**Maximum zone-centre phonon frequency without LO shift among crystals of space group C222 that contain tin**

The question addressed here is which of 9 crystals of space group C222 that contain tin has a maximum zone-centre phonon frequency without LO shift of 139.67 cm⁻¹, within 2.00 cm⁻¹. The maximum zone-centre phonon frequency without LO shift is calculated for one candidate at a time with MACE-MPA-0 in MACE.

Earlier calculations provide the volume per atom of each candidate, as listed in the following table.

```
candidate  volume per atom (Å³)
NiSn8Sb                   26.23
CuPdSn8                   24.64
AuPdSn8                   25.39
CdAuSn8                   27.15
CuSn8Sb                   27.02
CuAgSn8                   25.52
Ti2SnO6                   21.43
NiPdSn8                   23.95
CoAuSn8                   24.25
```

Among crystals of space group C222 that contain tin, previous calculations indicate that a larger volume per atom generally accompanies a lower maximum zone-centre phonon frequency without LO shift. The search is directed accordingly.

The first calculation concerns NiPdSn8 and yields a maximum zone-centre phonon frequency without LO shift of 159.98 cm⁻¹. Since the value exceeds the target, the search turns to a crystal with a larger volume per atom, namely CoAuSn8 (24.25 Å³). The result is 178.45 cm⁻¹. For CoAuSn8, the result moved away from the target in spite of the rule of thumb. Evidently the volume per atom is not all that matters, and further candidates are considered. Since the value exceeds the target, the search turns to a crystal with a larger volume per atom, namely CuPdSn8 (24.64 Å³). The result is 139.83 cm⁻¹. The result matches the target of 139.67 cm⁻¹, so this crystal is the one sought, found after three runs.